Calculations with PBE, run in CP2K 2026.2, are used to find the biaxial strain in the (001) plane that gives KTaO3 (cubic perovskite) a minimum direct gap of 2.884 eV within 0.001 eV. Only the settings -2, -1, 0, +1 and +2 % are available for runs.

At 0 %, the first calculation yields 2.865 eV. As the value is below the target and one run cannot show the direction, the next run is at +2 %. The result is 2.744 eV. The direction was wrong, and so the next run is made at −2 %. It yields 2.887 eV. With the target between the values at −2 % and 0 %, the next setting is −1 %. It yields 2.884 eV. The result lies within the tolerance of the target value, so the search is complete after four runs.